Search for a given ionisation energy among films that contain tin

Among 9 films that contain tin, the one sought has an ionisation energy of 4.741 eV, allowing 0.100 eV. Its ionisation energy is obtained candidate by candidate with PBEsol in GPAW 26.7.0. The geometries used here come from an earlier relaxation with r2SCAN. Known values of the band gap from earlier calculations are collected for all candidates here.

```json
[
  {"candidate": "Si3Sn(010)", "crystal structure": "Fmm2", "film": "9.6 Å, H-capped", "band gap (eV)": 0.715},
  {"candidate": "GeSnSeS(11-20)", "crystal structure": "R3m", "film": "4.0 Å", "band gap (eV)": 1.127},
  {"candidate": "SnS2(001)", "crystal structure": "Fd-3m", "film": "5.2 Å", "band gap (eV)": 1.167},
  {"candidate": "Si5Sn(010)", "crystal structure": "Imm2", "film": "5.9 Å, H-capped", "band gap (eV)": 1.134},
  {"candidate": "SnSiO4(100)", "crystal structure": "P-42_1m", "film": "4.5 Å", "band gap (eV)": 2.641},
  {"candidate": "Si2Sn(100)", "crystal structure": "I-4m2", "film": "8.2 Å, H-capped", "band gap (eV)": 0.817},
  {"candidate": "HfSnO4(110)", "crystal structure": "I4_1md", "film": "7.2 Å", "band gap (eV)": 2.240},
  {"candidate": "ZnSnSb2(110)", "crystal structure": "I-42d", "film": "4.4 Å", "band gap (eV)": 0.564},
  {"candidate": "Sn3TeSe2(100)", "crystal structure": "Immm", "film": "8.7 Å", "band gap (eV)": 0.481}
]
```

The choice is guided by earlier results for films that contain tin: those with a larger band gap mostly have a higher ionisation energy.

Starting with Sn3TeSe2(100) gives 4.308 eV. Since the result falls short of the target, Si3Sn(010) follows, its band gap being larger at 0.715 eV. The result is 4.524 eV. Linear estimate: a band gap near 0.950 eV. The closest remaining candidate is Si2Sn(100), at 0.817 eV, with a result of 4.363 eV. Against expectation, the result for Si2Sn(100) moves away from the target, so band gap is not the only influence. With the result too low, GeSnSeS(11-20) is chosen for its larger band gap of 1.127 eV. It returns 4.709 eV. This crystal matches the target of 4.741 eV and is the one that was looked for. The search ends after four runs.